For ZrGe (Pnma), we look for the thickness of a film with (100) faces that brings the work function to 2.84 eV, allowing a tolerance of 0.01 eV. Each run is a PBEsol calculation in GPAW. We are restricted here to a fixed set of settings, namely 3.5, 7, 10.5 and 14 Å.

At 3.5 Å, the first calculation yields 3.25 eV. Too high at the first, end-of-range setting. That leaves settings on one side only. The next, 10.5 Å, gives 2.82 eV. With the target between the results at 3.5 Å and 10.5 Å, the next setting is 7 Å, which lies between them. There the value is 2.84 eV. This is within the tolerance, so the search ends here.

All runs described above are summarised in the next table, in the order in which they were made.

| thickness (Å) | work function (eV) |
|---|---|
| 3.5 | 3.25 |
| 10.5 | 2.82 |
| 7 | 2.84 |